## Finding the thickness of a film with (11-20) faces that brings ZnCdO2 (P3m1) to a chosen minimum direct gap

At which thickness of a film with (11-20) faces does the minimum direct gap of ZnCdO2 (P3m1) reach 1.1 eV, within 0.1 eV? Calculations with PBEsol in CP2K 2026.2 answer this. Only the settings 5.1, 6.8, 8.4 and 10.1 Å are available for calculation.

Starting at 8.4 Å, we get 0.7 eV. We are below the target but cannot yet tell which way to move, so the next run uses 10.1 Å and returns 0.6 eV.

The last step went the wrong way, so we try 6.8 Å, on the other side. It gives 0.9 eV. The last step went the right way but not far enough, so we move on to 5.1 Å. It gives 1.1 eV. This one is within the tolerance, and the search finishes.